### Finding the pressure that gives Al12CuAgIr2 (P3m1) the wanted lattice parameter c

The goal is a lattice parameter c of 16.077 Å for Al12CuAgIr2 (P3m1), with a tolerance of 0.090 Å, and the setting we vary is the pressure. Each run is a PBEsol calculation in VASP 6.6.1. The set of possible runs is limited to 0, 5, 10, 15 and 20 GPa.

Starting at 0 GPa, the result is 16.544 Å. The value so far is too high. We know that pressure usually shortens the lattice parameters, so the next setting should lie on the side that corrects this. That points to 10 GPa, which gives 15.060 Å. Using a straight line through the two latest runs, we'd expect the target at about 3.1 GPa. We run the nearest setting, 5 GPa, and get 16.020 Å. So the result falls within the tolerance, and the search is finished after three runs.